Searching crystals that contain lanthanum for a target formation energy

The question is which of 10 crystals that contain lanthanum has a formation energy of −1.9669 eV/atom, within 0.1000 eV/atom. We calculate the formation energy one candidate at a time with r2SCAN in VASP.

We already have the mean nearest-neighbour distance of every candidate from earlier calculations. The table sums it up.

| candidate | structure | mean nearest-neighbour distance (Å) |
|---|---|---|
| LaHg | CsCl type | 3.38 |
| NaLaTe2 | R-3m | 3.25 |
| La3Y3TaNbO14 | P1 | 2.11 |
| LaY2AlO6 | Cmc2_1 | 2.00 |
| LaSc3Bi2O9 | Cm | 2.16 |
| La2MgTiO6 | P4/mmm | 2.08 |
| La4SeS3 | Pm-3m | 2.97 |
| LaNbO4 | P2/c | 1.99 |
| LaGa2Co | Cmcm | 2.61 |
| La2ScInO6 | Fm-3m | 2.20 |

For crystals that contain lanthanum, earlier results point to a trend: the mean nearest-neighbour distance and the formation energy mostly rise together. So a larger mean nearest-neighbour distance suggests a higher formation energy, and we pick accordingly.

For the first candidate, LaNbO4, the formation energy is −3.4844 eV/atom. Too low. Next is LaGa2Co, whose mean nearest-neighbour distance is larger at 2.61 Å, and it gives −0.4774 eV/atom. From the last two runs, a linear estimate suggests a mean nearest-neighbour distance near 2.30 Å. La2ScInO6 is closest among the rest at 2.20 Å, and it comes out at −3.1231 eV/atom. Closing note on this search. The results so far, read together with the guiding rule, put the mean nearest-neighbour distance of the wanted crystal between 2.20 Å and 2.61 Å. Among the candidates not yet tried, none has a mean nearest-neighbour distance in that range. Nearest so far: −3.1231 eV/atom, for La2ScInO6.